Target: a maximum gap near the Fermi level of 1.16 eV, within 0.08 eV. Candidates: 8 point defects in crystals that contain bismuth. I calculate them one by one with r2SCAN+D3(BJ), in the unnamed code.

The distance to the site's neighbours of every candidate is already known from earlier calculations. I list them here.

```
candidate    crystal structure                      defect  mean distance to neighbours (Å)
TaBiO4                     P-1  Se-doped, cell of 24 atoms                           2.5435
Bi3Te2S                  P-3m1   I-doped, cell of 36 atoms                           3.2422
Hg3Bi2S2Cl8               C2/m                    16.7% Pb                           2.8268
Bi2SeO2                 I4/mmm   I-doped, cell of 25 atoms                           3.6050
Bi2O3                     P31c  Ge-doped, cell of 40 atoms                           1.8022
Bi2Se3                    R-3m  Cl-doped, cell of 35 atoms                           3.1584
Bi2TeI                    R-3m  As-doped, cell of 32 atoms                           2.8323
AgBiP2Se6                  R-3  As-doped, cell of 40 atoms                           2.2709
```

My choice follows earlier results for point defects in crystals that contain bismuth, in which the maximum gap near the Fermi level is mostly smaller where the distance to the site's neighbours is larger.

As-doped Bi2TeI comes first. It gives 0.26 eV.

Too low a result was obtained, and the next candidate, As-doped AgBiP2Se6, was picked for its smaller distance to the site's neighbours of 2.2709 Å. Its result is 1.14 eV.

That is the crystal sought. I needed two runs to find it.